Here the question is which of 10 single layers reaches an in-plane Young's modulus of 60 N/m, within 3 N/m. We answer it by calculating one candidate after another with PET-OMat-S in UPET. Earlier calculations supply the mean nearest-neighbour distance for all candidates, and the table below lists them.

| candidate | mean nearest-neighbour distance (Å) |
|---|---|
| GeSn2S6 | 2.480 |
| Mo3Se2S4 | 2.439 |
| CuBr | 2.477 |
| MoSe2 | 2.542 |
| HfTe2 | 2.898 |
| PbCl2 | 2.943 |
| WMoSe4 | 2.544 |
| HfTiSe4 | 2.605 |
| ZrHfTa2Se8 | 2.630 |
| CrTe2 | 2.706 |

The choice follows a trend from earlier results for single layers: those with a larger mean nearest-neighbour distance mostly have a lower in-plane Young's modulus.

We begin with Mo3Se2S4 and obtain 108 N/m.

Since the value is too high, the search moves to CrTe2, whose mean nearest-neighbour distance is larger at 2.706 Å. Its result is 23 N/m.

The last two results, joined by a straight line, reach the target at a mean nearest-neighbour distance of about 2.590 Å. Next comes HfTiSe4, the closest left at 2.605 Å, which gives 60 N/m.

This crystal fits the target of 60 N/m, and the search concludes after three runs in total.